Goal: find among 13 platinum-doped crystals a crystal whose gap between filled and empty levels is 2.249 eV, within 0.090 eV. Each candidate was calculated separately with r2SCAN+rVV10 in the unnamed code. From earlier calculations we had the following values of distance to the site's neighbours for the candidates.

| candidate | crystal structure | defect | mean distance to neighbours (Å) |
|---|---|---|---|
| HfS2 | CdI2 type | Pt-doped, cell of 27 atoms | 2.4339 |
| ScNiSb | half-Heusler | Pt-doped, cell of 48 atoms | 2.6988 |
| GaN | zinc blende | Pt-doped, cell of 54 atoms | 2.0955 |
| LiNbO3 | R3c | Pt-doped, cell of 70 atoms | 2.3285 |
| WSi2 | P6_222 | Pt-doped, cell of 27 atoms | 2.6341 |
| GeO2 | P4_2/mnm | Pt-doped, cell of 24 atoms | 1.9737 |
| ZnO | wurtzite | Pt-doped, cell of 36 atoms | 2.1635 |
| HfSe2 | CdI2 type | Pt-doped, cell of 27 atoms | 2.5613 |
| SnS2 | CdI2 type | Pt-doped, cell of 27 atoms | 2.3991 |
| Si3N4 | P6_3/m | Pt-doped, cell of 42 atoms | 1.9989 |
| GaSb | zinc blende | Pt-doped, cell of 32 atoms | 2.5588 |
| GeSb2Te4 | R3m | Pt-doped, cell of 28 atoms | 2.7565 |
| NiSnF6 | R-3 | Pt-doped, cell of 32 atoms | 1.9540 |

We used a trend from earlier results for platinum-doped crystals: those with a larger distance to the site's neighbours mostly have a smaller gap between filled and empty levels. The first candidate was Pt-doped SnS2, and its gap between filled and empty levels came out as 1.855 eV. Since the result was too low, we chose Pt-doped LiNbO3, with a smaller distance to the site's neighbours (2.3285 Å). Its result was 0.000 eV. The result of Pt-doped LiNbO3 moved away from the target despite its distance to the site's neighbours, so the rule of thumb did not hold here. We continued. Since the result was too low, we chose Pt-doped NiSnF6, with a smaller distance to the site's neighbours (1.9540 Å). Its result was 2.217 eV. That matched the target of 2.249 eV, and no further crystals were checked.